# Adjusting share of Ge replaced by Sn to reach a chosen mean nearest-neighbour distance in SiGe3O8 (C2/m)

This search looks for the share of Ge replaced by Sn at which SiGe3O8 (C2/m) reaches a mean nearest-neighbour distance of 1.8311 Å, within 0.0040 Å. I ran the calculations with MACE-MPA-0+D3(BJ) in MACE 0.3.16. Calculations can be carried out at 0, 33.3, 66.7 and 100 % and at no other setting.

At 33.3 %, the first result was 1.8489 Å.
The value is above the target. To find the direction, I tried 66.7 %, which gave 1.8615 Å.
Since the value moved away from the target, I went to 0 % on the opposite side and obtained 1.8315 Å.
The result lies within the tolerance of the target, so no further runs are needed.

I summarize the runs in the table that follows, keeping the order in which they were run.

| share replaced (%) | mean nearest-neighbour distance (Å) |
|---|---|
| 33.3 | 1.8489 |
| 66.7 | 1.8615 |
| 0 | 1.8315 |